### Number of layers needed for a given band gap of SnSeS (P3m1)

Which number of layers gives SnSeS (P3m1) a band gap of 1.464 eV, within 0.030 eV? Runs with HSEsol in VASP are used to find it. Geometries were taken from a PBE+D3(BJ) relaxation done beforehand. Runs are available only at 1, 2, 3 and 5 layers.

At 5 layers, the first run gives 0.906 eV.

The starting setting was the most extreme one available. Its value fell short of the target. Settings on the far side do not exist, so the search moved the other way. With 2 layers, the value is 1.455 eV.

The target of 1.464 eV is reached within the tolerance. The search ends here after two runs.